Calculations with rigid-ion Morse in LAMMPS 22 Jul 2025 serve to find the strain along [0001] under uniaxial stress at which the volume per atom of Ti2CoNiO6 (R3) equals 10.579 Å³ within 0.010 Å³. Runs could be performed at 0, +1.2, +2.4 and +3.6 % and at no other settings.

The initial run at 0 % yields 10.494 Å³. Since stretching a crystal usually gives it more volume and the present value is too low, +1.2 % is the natural next setting. It yields 10.577 Å³. With this value inside the tolerance, no further runs are needed.